The ionisation energy of 9 sheets that contain antimony is calculated one by one with HSE03 (VASP) until one reaches 4.84 eV within 0.04 eV. Before the runs, all structures had been relaxed with PBEsol.

Band gap for each candidate, from earlier calculations:

| candidate | band gap (eV) |
|---|---|
| SbAsTe2Se | 0.91 |
| GeSnSb4S8 | 0.74 |
| Sb2S3 | 1.81 |
| PbSb2Te4 | 1.03 |
| BiSbTeSe2 | 1.18 |
| SnSb2Te4 | 0.68 |
| SbAsTeSe2 | 0.78 |
| GeSnSb4Se8 | 0.58 |
| Sb4Se5S | 1.44 |

Among sheets that contain antimony, those with a larger band gap have mostly had a higher ionisation energy in earlier results, so the search uses band gap as a guide.

Began with Sb2S3, which gives 6.43 eV.

Too high, so the search moves to a smaller band gap. SnSb2Te4, with 0.68 eV, gives 4.86 eV.

Accepted as the crystal looked for. Total: two runs.